### Selecting from crystals of four elements by formation energy

The search covers 11 crystals of four elements, with a formation energy of -0.35 eV/atom, within 0.07 eV/atom, as the aim. One candidate at a time is calculated with PBEsol in GPAW 26.7.0. The table below lists the mean nearest-neighbour distance of every candidate, taken from earlier calculations.

\begin{tabular}{lrr}
\hline
candidate & structure & mean nearest-neighbour distance (Å) \\
\hline
HfSiGeO6 & P2 & 1.71 \\
HfTi2Pb3S9 & Cmmm & 2.47 \\
FeNi5PdRe & P4/mmm & 2.51 \\
KSn2BiO6 & P4/mmm & 2.18 \\
Cs6Cu2SO & P-3m1 & 3.04 \\
Hf4W3MoSi8 & Pm & 2.52 \\
Si2GeSnO8 & Pm & 1.84 \\
Na3InCo2O6 & C2/m & 2.05 \\
Hf3TiSi2Ge2 & Fmmm & 2.70 \\
Hf2TiVN4 & Cmmm & 2.18 \\
TiFe2PbO6 & R3 & 1.99 \\
\hline
\end{tabular}

For crystals of four elements, earlier results show that a larger mean nearest-neighbour distance mostly goes with a higher formation energy, and this guides the choice. First, TiFe2PbO6 is calculated, giving -1.72 eV/atom. Since the result is too low, Hf3TiSi2Ge2 is taken next, with its larger mean nearest-neighbour distance of 2.70 Å. It gives -0.52 eV/atom. The result is too low, which points to a larger mean nearest-neighbour distance. The next candidate is therefore Cs6Cu2SO, with a mean nearest-neighbour distance of 3.04 Å, and it gives -0.36 eV/atom. The crystal sought is thus found, its value meeting the target of -0.35 eV/atom within the tolerance.